**Films that contain sulfur: screening for a target electron affinity**

Among 12 films that contain sulfur, a crystal with an electron affinity of 3.11 eV is sought, within a tolerance of 0.07 eV. Each candidate is calculated in turn, with HSE03 in VASP 6.6.1. The geometries were not relaxed in these calculations but taken from an earlier relaxation with PBEsol.

For each candidate, the band gap is available from earlier work and is summarised here.

| candidate | crystal structure | film | band gap (eV) |
|---|---|---|---|
| HgS(110) | zinc blende | 12.5 Å | 1.05 |
| Pb2TeS(110) | P4/mmm | 12.6 Å | 0.82 |
| Cu2SnS3(010) | Cc | 17.1 Å | 0.65 |
| SnS(010) | Pnma | 8.0 Å | 1.49 |
| CdHgSeS(11-20) | R3m | 6.4 Å | 1.81 |
| Bi2SO2(100) | I4/mmm | 7.6 Å | 2.26 |
| Sn2SeS(110) | – | 8 Å, S at the surface | 1.01 |
| ThS2(001) | Pnma | 8.6 Å | 3.67 |
| LiAlS2(11-20) | P3m1 | 9.4 Å | 3.07 |
| Cd2SnPb2S5(11-20) | R3m | 8.0 Å | 1.84 |
| Zn2TeS(11-20) | P3m1 | 8.1 Å | 2.76 |
| TiS2(110) | I-42d | 7.6 Å | 1.73 |

For films that contain sulfur, previous results indicate that the electron affinity is mostly smaller when the band gap is larger. This is used to order the candidates.

For Cu2SnS3(010), the first candidate, the calculation gave 4.82 eV. The result exceeds the target. The next candidate is therefore Zn2TeS(11-20), whose band gap is larger at 2.76 eV. Its result was 3.12 eV. The result matches the target of 3.11 eV, so this is the crystal that was looked for. The search took two runs.